### Finding the biaxial strain in the (0001) plane at which SrCa2As2 (P-3m1) attains a chosen band gap

The aim here is to find at which biaxial strain in the (0001) plane the band gap of SrCa2As2 (P-3m1) comes to 1.963 eV, within 0.020 eV. I answer this with r2SCAN+D3(BJ)-ATM calculations in the unnamed code. Calculations can be carried out only at the following settings: -2.4, -1.2, 0, +1.2 and +2.4 %.

The first run, at 0 %, gave 1.889 eV. The result is too low, but one point cannot show the direction of change, so I added a run at +2.4 %. This gave 1.720 eV. A linear estimate from the last two runs places the target near −1.1 %. I therefore ran at −1.2 %, the closest setting available, and obtained 1.963 eV. This lies within the tolerance around the target of 1.963 eV, so I ended the search after three runs.